Finding the biaxial strain in the (0001) plane that gives InAlN2 (P3m1) a chosen density

The aim is to find the biaxial strain in the (0001) plane for which InAlN2 (P3m1) has a density of 5.29 g/cm³, with a tolerance of 0.01 g/cm³. Each run is a calculation with AM05 in SIESTA. Calculations are available only at the following settings: -1.6, -0.8, 0, +0.8 and +1.6 %.

Starting at 0 %, we obtain 5.41 g/cm³. Given that the value is too high and that stretching a crystal usually lowers its density, the appropriate next setting is +1.6 %. It yields 5.29 g/cm³. With this result the target of 5.29 g/cm³ is met, and the search ends.